## Screening crystals that contain tungsten for a set value of minimum direct gap

This search runs through 8 crystals that contain tungsten to find a minimum direct gap of 1.9 eV, allowing 0.1 eV. Calculations with HSEsol in VASP 6.6.1 are done for one crystal at a time. All structures had been relaxed with r2SCAN+D3(BJ) before these calculations.

The candidates and their known mean atomic masses are listed here.

```
candidate          mean atomic mass (u)
W3MoS8 (Imm2)                     75.33
WMoS4 (Cm)                        68.01
WS2 (R3m)                         82.65
WSe2 (P6_3/mmc)                  113.93
W4Se5O3 (Cm)                      98.18
W3MoTe2Se6 (Pmm2)                114.71
W4Te3Se5 (Cm)                    126.08
W4Se5S3 (Cm)                     102.20
```

Earlier results for crystals that contain tungsten show that those with a higher mean atomic mass mostly have a smaller minimum direct gap. This guides the choice. The calculation for W4Te3Se5, the first candidate, yields 1.5 eV. Since the value is too low, the search moves to a lower mean atomic mass. W4Se5S3, with 102.20 u, gives 1.9 eV. This is the crystal sought. The search ends after two runs.